I wanted to find the pressure at which YAlO3 (P3m1) has a minimum direct gap of 4.95 eV, give or take 0.02 eV, and used G0W0@PBE in ABINIT to get there. All geometries had been relaxed with PBEsol before I ran these calculations. The only settings I can do runs at are 0, 2, 4 and 6 GPa.

At 0 GPa the first calculation gives 4.62 eV. A run at one limit of the range gave a value that is too low. The search can only move inward from there. Next comes 4 GPa, with a result of 4.85 eV.

A linear estimate from the last two runs gives roughly 5.7 GPa, so the next run was at 6 GPa, the closest I can do, with 4.96 eV. So 6 GPa does it, with 4.96 eV, close enough to 4.95 eV. It took three runs.